Target: a volume per atom of 25.4 Å³ (within 0.2 Å³) for BeCl2 (Ibam). The share of Cl replaced by Br is varied and each setting is calculated with PBE+D3(BJ) in VASP. The answer is limited to the computed settings, which are 0, 25, 50, 75 and 100 %.

Starting at 50 %, the run gives 24.4 Å³. The value is below the target. With one point the direction is unknown, so the next run is at 0 %, giving 22.1 Å³. Drawing a straight line through the last two runs puts the target near 72 %. The closest available setting is 75 %, which gives 25.4 Å³. This is within the tolerance of the target, and the search ends after three runs.

The table that follows lists each run described above, in order.

| share replaced (%) | volume per atom (Å³) |
|---|---|
| 50 | 24.4 |
| 0 | 22.1 |
| 75 | 25.4 |